The question is at which strain along [1-100] under uniaxial stress the uniaxial stress of SiC (R3m) reaches 4.846 GPa, within 0.500 GPa. We answer it with PBE calculations in the unnamed code. The set of possible runs is limited to -1, -0.5, +0.5 and +1 %.

So first we try −0.5 %. That gives −2.301 GPa. The value so far is too low. We know that more stretching needs more tensile stress, so the next setting should lie on the side that corrects this. That points to +0.5 %, which gives 2.274 GPa. A straight line through the last two results hits the target at roughly +1.06 %. The nearest setting to that is +1 %, which gives 4.520 GPa. This is close enough to the target of 4.846 GPa, and we can stop.